Sought here is the biaxial strain in the (111) plane at which ZnO (rock salt) attains an in-plane stress of -3.46 GPa, within 0.60 GPa, as calculated with PBE in VASP 6.6.1. Runs are restricted to -2, -1, +1 and +2 %, and no intermediate settings can be computed.

With the first setting, +1 %, the value is 2.88 GPa. So far the value is too high. Since more stretching needs more tensile stress, the next setting lies on the side that corrects this, and -2 % gives -6.25 GPa. A straight line through the last two runs reaches the target at about -1.1 %. The nearest available setting is -1 %, which gives -3.04 GPa. With this, the search is complete after three runs.

All runs described above are listed below in the order in which they were made.

```
strain (%)  in-plane stress (GPa)
1                            2.88
-2                          -6.25
-1                          -3.04
```